Of 13 crystals that contain magnesium, the aim was to identify one with a minimum direct gap of 2.25 eV, to within 0.10 eV. The minimum direct gap was obtained with r2SCAN in the unnamed plane-wave code, candidate by candidate.

The table below lists the mean nearest-neighbour distance of the candidates, as obtained in earlier calculations.

| candidate | structure | mean nearest-neighbour distance (Å) |
|---|---|---|
| MgZn2WO6 | I4/m | 1.96 |
| MgZn2Hg2Te5 | I-4m2 | 2.73 |
| MgAs2O6 | C2/m | 1.72 |
| MgZn3Pb2Se6 | P31m | 2.55 |
| MgTiF6 | R-3 | 1.88 |
| CaMg2Hg3O6 | C2/m | 2.03 |
| MgO | P6_3/mmc | 2.01 |
| MgAl4As4Se | R3m | 2.46 |
| MgPbS2 | I4/mcm | 2.65 |
| MgSiAsP | I2_12_12_1 | 2.36 |
| BaMg2Hg3O6 | C2/m | 2.06 |
| MgZn3C4N8 | R-3m | 1.46 |
| MgZn4Te5 | I-4m2 | 2.67 |

Earlier results for crystals that contain magnesium showed that those with a larger mean nearest-neighbour distance mostly had a smaller minimum direct gap, and this guided the choice of candidates.

The calculation for MgTiF6, the first candidate, gave 5.19 eV. The result was too high. A candidate with a larger mean nearest-neighbour distance was therefore chosen, MgZn2Hg2Te5 at 2.73 Å, and it gave 0.73 eV. Based on a linear estimate from the last two results, the target corresponded to a mean nearest-neighbour distance of about 2.44 Å. Next came MgAl4As4Se, the nearest remaining candidate (2.46 Å), which gave 2.21 eV. The calculation for MgAl4As4Se gave 2.21 eV, which met the target of 2.25 eV after three runs.